Which of 11 crystals that contain zirconium has a formation energy of -3.1510 eV/atom, within 0.1000 eV/atom? The formation energy is calculated for one candidate at a time with PBEsol in VASP. The volume per atom of each candidate is known from previous calculations:

```
candidate     structure  volume per atom (Å³)
ZrHfSi2Se8        I-4m2                 24.25
Zr4Co7Ge6         Im-3m                 13.87
ZrSi2              Cmcm                 16.33
Zr4Bi4C          I4/mmm                 31.48
ZrHfO4          P-42_1m                 12.53
ZrTi4N5            R-3m                  9.80
ZrHgSeO2         P4/mmm                 18.44
ZrZn2Cu3          P-3m1                 14.07
ZrTi7Si8           Pmmm                 14.52
ZrHfAl2Au2        P-62m                 18.03
Zr3Hf3Si2O16       F222                 10.35
```

Trend from earlier results, limited to crystals that contain zirconium: larger volume per atom, mostly higher formation energy. Candidates are picked accordingly. The first candidate is ZrHfO4, with a calculated formation energy of -3.5623 eV/atom. This is too low, so the next candidate has a larger volume per atom: ZrTi7Si8, with 14.52 Å³. It gives -0.6116 eV/atom. A straight line through the last two results puts the target at a volume per atom of about 12.81 Å³. Of the remaining candidates, Zr4Co7Ge6 comes nearest, with 13.87 Å³. It gives -0.6923 eV/atom. The search stops here with no match. For the volume per atom, the results so far and the search rule give a range of 12.53 Å³ to 13.87 Å³, which contains no untried candidate. In total, three runs were made, and the closest was ZrHfO4 with -3.5623 eV/atom.